Setting the minimum direct gap of AlInO3 (P6_3/mmc) through the biaxial strain in the (0001) plane

Here is the question. At which biaxial strain in the (0001) plane does the minimum direct gap of AlInO3 (P6_3/mmc) reach 3.64 eV, within 0.02 eV? We answer it with LAK calculations in VASP. The catch is that runs exist for -1.5, -0.75, 0, +0.75 and +1.5 % and for nothing in between.

Start with +1.5 %. The value comes out at 3.34 eV. At the extreme setting used first, the computed value is too low. The remaining settings lie on a single side, and 0 % is taken next. It gives 3.48 eV. Use the last two points for a linear estimate. That gives about −1.71 %. The available setting nearest to it is −1.5 %, with 3.64 eV. That result falls inside the tolerance. The search ends here, with three runs in total.